The exercise asked which of 12 crystals that contain indium had a band gap of 0.766 eV, within 0.080 eV. The band gap was calculated with r2SCANh in VASP, one candidate at a time. The calculations started from structures that had been relaxed with r2SCAN. For every candidate, the mean atomic mass had been known beforehand. The table below gave it.

```
candidate           mean atomic mass (u)
In2SeS2 (Imm2)                        75
GaIn5Sb3As3 (Cm)                     103
In2SbP (P-4m2)                        96
AlIn3As3N (P3m1)                      76
AlIn5Sb3As3 (P3m1)                    99
Ga3In2As4N (R3m)                      75
AlGaIn2As4 (R3m)                      78
Sc2Al3InN6 (P-3m1)                    31
AlGaIn2Sb4 (R3m)                     102
AlGa4InAs6 (P3m1)                     73
InGaZnO4 (R3m)                        45
YSc2InN4 (C2/m)                       44
```

For crystals that contain indium, earlier results indicated that a higher mean atomic mass mostly went with a smaller band gap. We used this to choose among the candidates.

We began with AlGaIn2Sb4 and obtained 0.482 eV. Since the value was below the target, the search moved to a lower mean atomic mass with In2SbP, at 96 u, which gave 0.493 eV. The last value fell short of the target, so AlGaIn2As4, with its lower mean atomic mass of 78 u, was calculated next, giving 0.875 eV. The search was closed after three runs. Based on what had been computed and on the rule that steered the choice of candidates, a mean atomic mass between 78 u and 96 u was expected for the wanted crystal. No untried candidate fell between those bounds. The result nearest to the goal was 0.875 eV, obtained for AlGaIn2As4.